# Choosing the pressure for a target density in Be2C (antifluorite)

We want to know at what pressure the density of Be2C (antifluorite) comes to 2.60 g/cm³, give or take 0.01 g/cm³. To find out, we run PBEsol in VASP. You can pick from 0, 5, 10, 15 and 20 GPa, and no other settings are possible for the runs.

We start at 0 GPa and get 2.48 g/cm³.

A value that is too low has to be corrected, and because pressure raises the density, the correction means going to 5 GPa. That run gives 2.54 g/cm³.

From the last two runs, a linear estimate puts the target at roughly 10.0 GPa. We run at 10 GPa, as close as we can get, and obtain 2.60 g/cm³.

This value is close enough to the target, and we stop after three runs.